Problem: which of 9 crystals that contain cadmium has a density of states near the Fermi level of 0.32 states/eV per atom, within 0.02 states/eV per atom? The density of states near the Fermi level is calculated for one candidate at a time with SCAN in VASP 6.6.1. Structural relaxation was not part of these runs: it had been done before with PBEsol.

The table gives the known mean atomic mass of the candidates.

<table>
<tr><th>candidate</th><th>structure</th><th>mean atomic mass (u)</th></tr>
<tr><td>MnCdFePb</td><td>P4mm</td><td>107.6</td></tr>
<tr><td>CdAuPdPt</td><td>P2/m</td><td>152.7</td></tr>
<tr><td>CaCdO2</td><td>P4/mmm</td><td>46.1</td></tr>
<tr><td>Li2Cd2AsN</td><td>R3m</td><td>54.6</td></tr>
<tr><td>Cd4AuRh</td><td>I422</td><td>124.9</td></tr>
<tr><td>CdAu2Sn</td><td>F-43m</td><td>156.3</td></tr>
<tr><td>InCd2</td><td>I4/mmm</td><td>113.2</td></tr>
<tr><td>Cd2FeAgO4</td><td>P2/m</td><td>56.6</td></tr>
<tr><td>CdHg2</td><td>I4/mmm</td><td>171.2</td></tr>
</table>

To guide the choice, we use a trend from earlier results for crystals that contain cadmium: those with a higher mean atomic mass mostly have a higher density of states near the Fermi level. To start, we take CdAuPdPt, which gives 0.47 states/eV per atom. To bring the value down, InCd2 is calculated (mean atomic mass 113.2 u, lower): 0.32 states/eV per atom. The search ends with InCd2 at 0.32 states/eV per atom, after two runs.